Problem: determine the shear strain between [001] and [110] that gives CdTe (zinc blende) a minimum direct gap of 0.609 eV ± 0.006 eV. Method: PBEsol, as run in the unnamed plane-wave code. The admissible settings are 0, +1.5, +3 and +4.5 %, and no values between them are computed.

Starting at 0 %, the calculation gives 0.648 eV. An extreme setting was used first, and the value it produced is above the target. Because no setting lies further out, the search proceeds inward to +1.5 %, which gives 0.609 eV. The target is reached within the tolerance after two runs, and the search ends here.